# Tuning the lattice parameter a of Rh (fcc) by pressure

A series of PBEsol calculations in CP2K 2026.2 was undertaken to establish the pressure at which the lattice parameter a of Rh (fcc) lies within 0.0020 Å of 3.7446 Å. The available settings are limited to 0, 4, 8 and 12 GPa, and calculations at intermediate values are not possible.

The initial run was made at 0 GPa and produced 3.7915 Å.

Because pressure usually shortens the lattice parameters, a value that is too high indicates which side of the range to pursue. The run at 8 GPa was chosen on that basis and yields 3.7599 Å.

A straight line through the last two runs reaches the target at about 11.9 GPa. The nearest available setting is 12 GPa, which gave 3.7455 Å.

This lies within the tolerance of the target, and the search is concluded after three runs.

A summary of every run described above follows, listed in the order in which the runs were completed.

```
pressure (GPa)   a (Å)
0               3.7915
8               3.7599
12              3.7455
```